**Setting the ionisation energy of ZrHfS4 (single layer) through the biaxial strain in its plane**

The question is at which biaxial strain in its plane the ionisation energy of ZrHfS4 (single layer) reaches 7.54 eV, within 0.02 eV. It is answered by calculations with PBE0@PBE in GPAW 26.7.0. Structural relaxation preceded the calculations and was carried out with r2SCAN. At settings other than -3, -1.5, 0, +1.5 and +3 %, no runs could be done.

The first run, at −3 %, gives 7.07 eV. Since the search began at an end of the range and the result there is too low, only one side of the range is left to examine. The calculation at −1.5 % gives 7.21 eV. A straight line fitted through the two latest points meets the target near +2.0 %. The closest setting available, +1.5 %, yields 7.44 eV. By a linear estimate based on the last two runs, the target lies at about +2.8 %. The next run is therefore at +3 %, with the result 7.53 eV. The deviation from the target is now within the tolerance, and the search is concluded.